**Dependence of the minimum optical phonon frequency of ZnIn2Te4 (I-4) on pressure**

The question addressed is at which pressure the minimum optical phonon frequency of ZnIn2Te4 (I-4) comes to 46.14 cm⁻¹, within 0.40 cm⁻¹. It is answered with PBEsol calculations in the unnamed plane-wave code. The available settings are limited to 0, 1.5, 3 and 6 GPa.

The initial calculation is performed at 1.5 GPa and yields 47.83 cm⁻¹. The value exceeds the target. Since the direction is not known from a single run, a second run is made at 6 GPa, giving 40.86 cm⁻¹.

A straight line through the last two runs reaches the target at about 2.6 GPa. The nearest available setting, 3 GPa, gives 45.92 cm⁻¹. The result is close enough to 46.14 cm⁻¹, so the search is ended. In total, three runs were made.